The 13 candidates are films that contain lead, and the aim is an electron affinity of 3.83 eV within 0.04 eV. Calculations use LDA in VASP, one candidate per run.

Values of band gap from earlier calculations are given for each candidate in the table below.

| candidate | crystal structure | film | band gap (eV) |
|---|---|---|---|
| SiPbO4(100) | Pmn2_1 | 6.0 Å | 0.37 |
| CdPbTe2(11-20) | R-3m | 4.4 Å | 0.92 |
| WPbO4(001) | I4_1/a | 8.7 Å | 2.66 |
| Pb3SeS2(11-20) | P-3m1 | 4.2 Å | 1.54 |
| SnPb4Se5(100) | I4/mmm | 4.3 Å | 1.25 |
| Pb2SeS(11-20) | R3m | 8.4 Å | 1.02 |
| SiPbC2(11-20) | P3m1 | 3.4 Å | 0.59 |
| CsPbBr3(100) | I4/mcm | 11.9 Å | 2.07 |
| Pb2TeSe(11-20) | R-3m | 4.4 Å | 1.17 |
| SnPbTe2(11-20) | R-3m | 4.5 Å | 0.72 |
| SnPbSe2(110) | – | 9 Å, Sn at the surface | 0.75 |
| BaCu2PbO3(100) | – | 13 Å, Pb at the surface | 0.98 |
| PbClF(100) | P4/nmm | 10.0 Å | 3.32 |

Among films that contain lead, a larger band gap has mostly gone with a smaller electron affinity in earlier results. The choice is guided by this. For Pb2TeSe(11-20), taken first, the electron affinity is 3.73 eV. The value lies below the target. A smaller band gap is therefore sought, and Pb2SeS(11-20), at 1.02 eV, gives 3.80 eV. With this, a crystal matching the target of 3.83 eV is identified. The search ends here.